Which of 9 antimony-doped crystals has a change in volume per atom of 1.4 %, within 0.1 %? We answer this by calculating candidates one by one with PBEsol in VASP 6.6.1.

The following table gives the distance to the site's neighbours of the candidates, as found in earlier calculations.

```
candidate,crystal structure,defect,mean distance to neighbours (Å)
Sn,P6_3/mmc,"Sb-doped, cell of 36 atoms",2.886
CdPbTeSe,R3m,"Sb-doped, +3% biaxial strain in the (0001) plane, cell of 28 atoms",3.063
Be2SiGeP4,I-4,"Sb-doped, cell of 32 atoms",2.432
ZnHgTeSe,P3m1,"Sb-doped, cell of 36 atoms",2.665
HfSiGeSnO8,Imm2,"Sb-doped, cell of 48 atoms",2.076
ZnGa2O4,spinel,"Sb-doped, cell of 28 atoms",2.153
GaP,zinc blende,"Sb-doped, cell of 32 atoms",2.561
In2CdO4,spinel,"Sb-doped, cell of 28 atoms",2.184
Cd3TeSe2,P2_1,"Sb-doped, cell of 24 atoms",2.732
```

Earlier results for antimony-doped crystals show that those with a larger distance to the site's neighbours mostly have a smaller change in volume per atom. This guides the choice of the next candidate.

The search opens with Sb-doped In2CdO4, whose change in volume per atom is 1.9 %.

Since the result is too high, we move to Sb-doped GaP, whose distance to the site's neighbours of 2.561 Å is larger. Its result is 2.2 %.

The result for Sb-doped GaP moved away from the target, against the rule of thumb, so the distance to the site's neighbours is evidently not all that matters. Since the result is too high, we move to Sb-doped Cd3TeSe2, whose distance to the site's neighbours of 2.732 Å is larger. Its result is 1.4 %.

The result for Sb-doped Cd3TeSe2, 1.4 %, is within the tolerance, so the search ends here after three runs.